Here is how I searched the 9 crystals that contain tin for one with a band gap of 1.3 eV, to within 0.1 eV. Each band gap was calculated separately with HSE06 in VASP. I should add that the structures used here had already been relaxed with r2SCAN+D3(BJ). The table below lists the mean atomic mass of each candidate, which was already known.

| candidate | structure | mean atomic mass (u) |
|---|---|---|
| Pt3SnTe8 | C2/m | 144 |
| SnS2 | P6_3mc | 61 |
| PtSnTe4 | P3m1 | 137 |
| SnSeS | Cm | 77 |
| Pt3SnS8 | C2/m | 80 |
| Sn2SeS3 | P-3m1 | 69 |
| Hf3SnS8 | P-3m1 | 76 |
| ZrSn3S8 | P-3m1 | 59 |
| BaSnF4 | P4/nmm | 55 |

For crystals that contain tin, earlier results show the mean atomic mass and band gap mostly move in opposite directions: where the mean atomic mass is higher, the band gap is mostly smaller. That guided the choice. To begin with I took Sn2SeS3, which gave 2.0 eV. Being too high, the result pointed to a crystal with a higher mean atomic mass. That was Pt3SnS8, at 80 u, with a result of 1.7 eV. To bring the value down, the next candidate needed a higher mean atomic mass, so I took PtSnTe4 (137 u), which gave 0.0 eV. No match turned up. Based on the rule behind the search and on what we have so far, the mean atomic mass of the crystal we are after ought to lie between 80 u and 137 u. The untried candidates all fall outside that range, so the search stops here, with Pt3SnS8 at 1.7 eV as the closest result.